We look for a crystal among 12 films with (11-20) faces that contain bismuth with an ionisation energy of 3.7 eV. A result within 0.1 eV counts. Each candidate is calculated on its own with r2SCAN in the unnamed plane-wave code.

For each candidate, the mean nearest-neighbour distance is already known from earlier calculations. The table shows these values.

```
candidate         crystal structure    film  mean nearest-neighbour distance (Å)
AlBiO3(11-20)                   R-3   5.0 Å                               1.8918
TiAlBi2O6(11-20)                R-3  11.1 Å                               1.9196
Sc2BiP(11-20)              P6_3/mmc   5.7 Å                               2.6486
K2ZnCdBi2(11-20)              P-6m2   4.8 Å                               2.8926
BaAgBi(11-20)              P6_3/mmc   9.8 Å                               3.0192
Li2NbBiO6(11-20)                R-3  10.4 Å                               1.9420
AlGaBiAs(11-20)                 R3m  12.6 Å                               2.5280
Ga2BiSb(11-20)                  R3m  11.2 Å                               2.6701
NaBiS2(11-20)                  R-3m   6.1 Å                               2.7723
GaBiTeO6(11-20)                P312   7.8 Å                               1.9242
SrBi2O6(11-20)                P-31m   5.6 Å                               2.0767
InBiSbAs(11-20)                 R3m   4.1 Å                               2.7434
```

The choice was guided by earlier results for films with (11-20) faces that contain bismuth. In that group, those with a larger mean nearest-neighbour distance mostly have a lower ionisation energy.

Our first candidate is SrBi2O6(11-20), with a calculated ionisation energy of 7.4 eV. Since the result is too high, we look for a larger mean nearest-neighbour distance. BaAgBi(11-20) has 3.0192 Å. Its result is 3.6 eV. It meets the target within the tolerance. The search needed two runs to find this crystal.